Task: find the strain along [11-20] under uniaxial stress at which the volume per atom of Al4TeSeS2 (P3m1) reached 24.642 Å³, within 0.020 Å³. Calculations were run with PBE+D3(BJ) in GPAW 26.7.0. Only the settings 0, +1, +2 and +3 % were available for runs.

A first calculation at 0 % gave 24.281 Å³. So far the result was too low. It is known that stretching a crystal usually gives it more volume. On that basis +1 % was chosen next. It gave 24.406 Å³. A linear estimate placed the target at about +2.9 %. The run was made at +3 % instead, as the nearest possible setting, and gave 24.633 Å³. The search ended here, since the result was inside the tolerance. Total: three runs.